I ask which of 11 crystals of space group I-4 has a minimum direct gap of 5.089 eV, within 0.100 eV, and calculate the minimum direct gap one candidate at a time with HSE06@PBE in GPAW. For the crystal structures, I relied on a prior relaxation performed with r2SCAN. The mean atomic mass is already known for every candidate and is listed below.

| candidate | mean atomic mass (u) |
|---|---|
| ZnGePbSe4 | 94.44 |
| AlGa4As5 | 68.05 |
| Sr2WTeO8 | 51.22 |
| Be4HgTe5 | 87.46 |
| AlSbO4 | 35.46 |
| Li2AlInTe4 | 83.26 |
| ZnSnPbSe4 | 101.02 |
| ZnAl2S4 | 35.37 |
| BPO4 | 17.63 |
| ZnGa2S4 | 47.58 |
| ZnGaInTe4 | 108.62 |

I guide the selection by a trend seen in earlier results for crystals of space group I-4: a higher mean atomic mass mostly comes with a smaller minimum direct gap. I begin with ZnGa2S4 and find a minimum direct gap of 3.473 eV. With the result below the target, I move to AlSbO4, whose mean atomic mass of 35.46 u is lower. The calculation gives 5.140 eV. The value agrees with 5.089 eV within the tolerance, so this crystal is the answer to the search.